**Band gap of LuAlGa2S6 (R3) as a function of biaxial strain in the (0001) plane**

The question addressed here is at which biaxial strain in the (0001) plane the band gap of LuAlGa2S6 (R3) comes to 1.842 eV within 0.030 eV. Calculations with HSE06@PBE in GPAW provide the answer. A relaxation with PBEsol preceded these calculations and supplied the crystal structures. Runs can be carried out at 0, +1.5, +3 and +4.5 %, and at no other setting.

The first run, at 0 %, gives 2.117 eV.
The value from the first run, made at the end of the available range, is too high. The search accordingly moves to the settings that remain on one side, beginning with +3 %, which gives 1.829 eV.
The target of 1.842 eV is thereby met within the tolerance, and the search ends after two runs.
An interpolation between the runs gives about +2.86 % for a value of precisely 1.842 eV.